BiSCl (Pnma): adjusting the strain along [010] under uniaxial stress to reach a given volume per atom

Our question concerns BiSCl (Pnma): what strain along [010] under uniaxial stress brings its volume per atom to 25.27 Å³, give or take 0.02 Å³? To find out, we run PBE+D3(BJ) calculations in VASP. The set of possible settings is fixed: runs can be made at -4.5, -3, -1.5 and 0 %, but not at any other value.

At -1.5 %, where we start, the calculation gives 25.17 Å³. Since the value is too low and stretching a crystal usually gives it more volume, there is no need to test settings on the other side. The next run, at 0 %, produces 25.28 Å³. At 0 % the result of 25.28 Å³ lies within the tolerance, and after two runs the search is complete. For an exact value of 25.27 Å³, interpolation between the runs gives a setting of about -0.14 %.